**The maximum atomic spin moment of CoSi (CsCl type) as a function of share of Co replaced by Zn**

The task is to find the share of Co replaced by Zn that brings the maximum atomic spin moment of CoSi (CsCl type) to 0.500 μB within 0.006 μB. To this end, calculations were performed with PBEsol in the unnamed plane-wave code. Only the settings 0, 3.12, 6.25 and 12.5 % are open to calculation in the present work.

The initial run was made at 0 % and produced 0.514 μB.
The first run used the setting at one end of the range, and its value came out too high. That leaves only the settings on one side, so 6.25 % is tried next. It gives 0.483 μB.
A straight line through the last two runs reaches the target at about 2.8 %. The nearest available setting is 3.12 %, which gave 0.500 μB.
This value agrees with the target of 0.500 μB within the tolerance, and the search ends here.

All of the runs discussed in this section are collected below in chronological order.

```
share replaced (%)	max. spin moment of an atom (μB)
0	0.514
6.25	0.483
3.12	0.500
```